Using PBE in Quantum ESPRESSO 7.5, I look for the strain along [100] under uniaxial stress at which Ge2TeS (Cm) reaches a mean nearest-neighbour distance of 2.607 Å, within 0.001 Å. The settings I can compute are limited to -2.4, -1.2, 0, +1.2 and +2.4 %.

Run one, at 0 %: 2.598 Å. That is too low, and one run does not show which way to go, so I try −2.4 %. It gives 2.606 Å. This result lies within the tolerance of the target, and I stop after two runs.